The aim here is to find the biaxial strain in the (001) plane that gives NbP (I4_1md) a density of 6.518 g/cm³ within 0.010 g/cm³. All calculations were done with PET-MAD-S 1.6+D3(BJ) in UPET. Only 0, +1, +2 and +3 % can be used as settings.

The first run, at 0 %, gives 6.552 g/cm³. At this point the result was too high. It is known that stretching a crystal usually lowers its density, so the next run used +2 % and gave 6.415 g/cm³. Because the results at 0 % and +2 % lie on either side of the target, I tried +1 % next. This gives 6.481 g/cm³. The neighbouring settings 0 % and +1 % give results on either side of the target of 6.518 g/cm³, and no setting between them is available. Neither result lies within the tolerance. The closest is 0 %, with 6.552 g/cm³, and a straight line through both results meets the target near +0.5 %.